## Tuning the band gap of CaF2 (fluorite) by strain along [001] under uniaxial stress

I wanted to find the strain along [001] under uniaxial stress at which CaF2 (fluorite) had a band gap of 7.148 eV, to within 0.004 eV, and ran PBEsol calculations in VASP to find it. The calculations could only be run at 0, +0.5, +1 and +1.5 %.

Starting at 0 %, I got 7.204 eV. The result from the first run, made at an end setting, was too high. Because no setting existed past that end, the search could only continue in one direction, and +0.5 % gave 7.176 eV. Drawing a straight line through the last two results put the target at roughly +1.00 %, so I ran the closest available setting, +1 %. It gave 7.146 eV. The result was within the tolerance, which ended the search after three runs.